For CaSb2O6 (P-31m), the gap between filled and empty levels should reach 3.23 eV, give or take 0.09 eV. The setting varied is the share of O replaced by N, and each run uses HSE06+D4 in the unnamed code. Before these calculations, all structures had been relaxed with r2SCAN. Runs are available only at the following settings: 0, 2.08, 4.17 and 16.67 %.

The first run, at 0 %, gives 4.78 eV. Since the first value, taken at one end of the available settings, was too high, the remaining candidates all lie on a single side. Next comes 2.08 %, and it gives 3.50 eV.

The last step went the right way but not far enough, so the next run goes further, to 4.17 %. It gives 3.42 eV. The direction was right, but the step was too small. At 16.67 %, further along, the result is 2.95 eV. No setting meets the tolerance. The target of 3.23 eV lies between the results for 4.17 % and 16.67 %, but neither is close enough. The closest is 4.17 %, with 3.42 eV. A straight line between the two results reaches 3.23 eV at about 9.2 %.